At which thickness of a film with (110) faces does the electron affinity of ScAlN2 (P4/mmm) come to 2.730 eV, within 0.020 eV? I tried to answer this with LDA calculations in VASP. The atomic positions and cells had been relaxed with r2SCAN before I ran these calculations. I could only run the calculations at 6.4, 10.7, 15 and 19.3 Å, so the answer has to come from those settings.

At 19.3 Å, the result is 3.020 eV. At the edge of the available range, the first setting gives a value above the target. The search is thus restricted to one side. Setting 15 Å is tried next and yields 2.912 eV. Still not there, although the trend is right. A step further, to 6.4 Å, gives 2.627 eV. Since 6.4 Å and 15 Å bracket the target, the next run is at 10.7 Å, in between. It gives 2.737 eV. Since this is within the tolerance, there was no need for another run.